The question is at which share of B replaced by Ga the lattice parameter c of AlB3N4 (Amm2) reaches 8.5026 Å, within 0.0600 Å. Calculations with PET-MAD-S 1.6+D3(BJ) in UPET answer it. Only the settings 0, 33.3, 66.7 and 100 % are available for runs.

A first run at 100 % gives 8.9050 Å. Run 1 used the outermost setting. The value was above the target. Settings past this end do not exist. The search therefore continues inward with 66.7 %. This run gives 8.5280 Å. This matches the target of 8.5026 Å closely enough. The search ends.